# Which of the crystals of space group R-3m reaches a given density

We calculate the density of 9 crystals of space group R-3m one by one with PBEsol in VASP until one reaches 6.2 g/cm³ within 0.3 g/cm³.

Each candidate comes with a known mean atomic mass, collected in the table below.

```
candidate	mean atomic mass (u)
FeCoNi2	58
Al3GaH12	10
CoSn	89
K5BrCl4	42
ZnBe	37
Zr2Ti2C3N	41
Fe2Ni3S2	50
LiHoSe2	82
LiAg3H4F8	30
```

Among crystals of space group R-3m, a higher mean atomic mass mostly goes with a higher density, according to earlier results. The search uses this to pick the next candidate. Our first calculation, for ZnBe, gives a density of 5.7 g/cm³. To bring the result up, we take a crystal with a higher mean atomic mass, namely K5BrCl4 at 42 u. Its result is 2.2 g/cm³. The result for K5BrCl4 goes against the rule of thumb and away from the target, showing that the mean atomic mass does not settle the question alone. Since the result is too low, the next candidate has a higher mean atomic mass. We choose LiHoSe2 (82 u) and obtain 6.2 g/cm³. The result matches the target within the tolerance, which identifies this crystal as the one sought.